To find the biaxial strain in the (001) plane at which TiS3 (P2_1/m) attains a density of 3.423 g/cm³, within 0.004 g/cm³, we performed a series of PBE+D3(BJ) calculations with GPAW 26.7.0. Since runs are possible only at -1.5, -1, -0.5 and 0 %, the answer is restricted to these values.

The first calculation, at −0.5 %, gives 3.396 g/cm³. It is known that stretching a crystal usually lowers its density. As the current result was too low, this pointed to −1 % as the next setting, and the run there gave 3.423 g/cm³. This value lies within the tolerance, so the search was complete after two runs.